The density of CoRu7 (P4/mmm) depends on the strain along [001] under uniaxial stress, and the task is to find the setting at which it equals 12.18 g/cm³ within 0.01 g/cm³. All calculations use PBEsol in VASP 6.6.1. For this question, the available settings are -0.8, 0, +0.8 and +1.6 %. Runs at any setting in between cannot be made.

The search begins at -0.8 %, where the result is 12.29 g/cm³. Stretching a crystal usually lowers its density, as is known from physics. With the current value too high, this fixes the side on which the next setting lies, and +0.8 % was therefore run. Its result was 12.21 g/cm³. The last two runs define a straight line that crosses the target at about +1.40 %. Of the available settings, +1.6 % is closest, and it yields 12.18 g/cm³. This is within the tolerance, and the search ends here after three runs.